# Searching point defects in crystals that contain sulfur for a given change in volume per atom

The question is which of 9 point defects in crystals that contain sulfur has a change in volume per atom of 3.66 %, within 0.20 %. I calculated the change in volume per atom one candidate at a time with PET-OMat-S in UPET 0.3.1. I collected the distance to the site's neighbours of the candidates from earlier calculations in this table:

| candidate | crystal structure | defect | mean distance to neighbours (Å) |
|---|---|---|---|
| ZnCd2S3 | P3m1 | Mg-doped, cell of 24 atoms | 2.46 |
| HfAg4S4 | I-42m | P-doped, cell of 36 atoms | 2.47 |
| Ga3SbS4 | I4/mmm | Sn-doped, cell of 32 atoms | 2.78 |
| ScAl2InS6 | R3 | 25% Hg | 2.93 |
| CrCuS2 | R3m | Sn-doped, cell of 28 atoms | 2.67 |
| MgCd2SeS2 | Cm | Br-doped, −2.4% biaxial strain in the (11-20) plane, cell of 24 atoms | 2.81 |
| Cd2SeS | P-4m2 | P-doped, cell of 32 atoms | 2.50 |
| Cd2SO | Cmmm | P-doped, +0.5% biaxial strain in the (110) plane, cell of 32 atoms | 2.56 |
| MgCu3Se2S2 | P3m1 | Ga-doped, cell of 32 atoms | 2.32 |

Among point defects in crystals that contain sulfur, a larger distance to the site's neighbours has mostly gone with a larger change in volume per atom in earlier results. I relied on that when picking candidates.

I started with P-doped HfAg4S4, which gives -0.15 %. To bring the value up, Br-doped MgCd2SeS2 is chosen for its larger distance to the site's neighbours (2.81 Å). Result: 2.03 %. That is too low. The next candidate has a larger distance to the site's neighbours. It is ScAl2InS6 with 25% Hg, at 2.93 Å, and it gives 4.58 %. Going through my results again, the search rule says the crystal I want should have a distance to the site's neighbours somewhere from 2.81 Å to 2.93 Å. I checked the candidates I haven't run yet, and none of them lands there. The closest value I have is 4.58 %, for ScAl2InS6 with 25% Hg, so I'll leave the search at that.